The question was which of 8 crystals of 5 elements had an effective hole mass of 1.54 mₑ, within 0.05 mₑ. The effective hole mass was calculated for one candidate at a time with PW91 in SIESTA. Before these calculations, all structures had been relaxed with PBEsol.

The following table lists the band gap of every candidate, as obtained in earlier calculations.

```
candidate	structure	band gap (eV)
RbLiTaNbO6	R3m	2.461
CsLiTaNbO6	R3m	2.666
Lu2TaNbSi4O16	P-4m2	2.777
Na4Zn4SiSe2C	I4mm	0.886
Al4GaInSb2As4	Cm	0.848
PdPt3Te2Se2S4	P1	0.909
Na3AgSb4Se7S	Cm	0.316
Cs4Li2GaInCl12	I4/mmm	0.806
```

The search was guided by a trend seen earlier for crystals of 5 elements: where the band gap was larger, the effective hole mass was mostly larger as well.

First, Al4GaInSb2As4 was taken, giving an effective hole mass of 0.33 mₑ.

The result was too low, so a crystal with a larger band gap was taken next: RbLiTaNbO6, whose band gap is 2.461 eV. It gave 1.52 mₑ.

As this crystal met the target of 1.54 mₑ, it was taken as the result of the search.